We look for the strain along [001] under uniaxial stress at which AlGaB2N4 (Cm) has a uniaxial stress of 5.6 GPa. A result within 1.0 GPa of this counts as a match. All runs use MACE-MPA-0 in MACE. Before we look for an answer, keep in mind that calculations can only be run at a fixed set of settings, namely -3, -1.5, +1.5 and +3 %.

The search starts at +3 %, where the result is 11.3 GPa. At this point the result is too high. Here a basic fact helps us: more stretching needs more tensile stress. Following it, we choose -1.5 % for the next run and obtain -5.7 GPa. A straight line through the last two runs reaches the target at about +1.5 %. The nearest setting available is +1.5 %, and it gives 5.7 GPa. We have reached 5.6 GPa within the tolerance, and the search ends here.

It helps to see all the runs side by side, so they are summarized below in the order in which they were done.

| strain (%) | uniaxial stress (GPa) |
|---|---|
| 3 | 11.3 |
| -1.5 | -5.7 |
| 1.5 | 5.7 |